For Fe2Ni9Pt (Cmmm), we seek the strain along [100] under uniaxial stress that yields a transverse strain of 0.5 % to within 0.1 %, by means of EAM calculations in LAMMPS. The search is restricted to the discrete settings -1.6, -0.8, +0.8 and +1.6 %.

The search begins at +0.8 %, where the value is -0.3 %.

The result to date is too low. It is established that a crystal that is stretched in one direction usually shrinks across it, so the search continues with -1.6 %, for which a value of 0.5 % is obtained. The target is reproduced within the tolerance, and the search terminates at this point.